### Screening crystals of space group R3m by effective hole mass

Among 9 crystals of space group R3m, we look for one with an effective hole mass of 0.222 mₑ ± 0.030 mₑ. Candidates are calculated one by one with GLLB-SC in GPAW. The crystal structures were relaxed beforehand with PBEsol.

The minimum direct gap of each candidate is known from earlier calculations and listed below.

| candidate | minimum direct gap (eV) |
|---|---|
| MgHgS2 | 1.84 |
| MgCdSeS | 3.23 |
| ZrSiC2 | 2.05 |
| ZnSiCS | 3.10 |
| MgZnSeS | 3.42 |
| Zn3CdSe3S | 2.23 |
| Tl3AsS3 | 1.75 |
| LiCNO | 8.19 |
| GeSnTeSe | 0.39 |

For crystals of space group R3m, a larger minimum direct gap has mostly gone with a larger effective hole mass in earlier results, and the choice follows this.

The search starts with LiCNO, which gives 1.858 mₑ. The value exceeds the target, so the choice moves to a smaller minimum direct gap. Tl3AsS3 (1.75 eV) gives 0.466 mₑ. Linear estimate from the last two results: minimum direct gap about 0.62 eV. The nearest remaining candidate, GeSnTeSe at 0.39 eV, gives 0.101 mₑ. All three runs are done, and none gives the wanted crystal. By the search rule and the results, its minimum direct gap should be between 0.39 eV and 1.75 eV, but no untried candidate falls there. The closest result was 0.101 mₑ, for GeSnTeSe.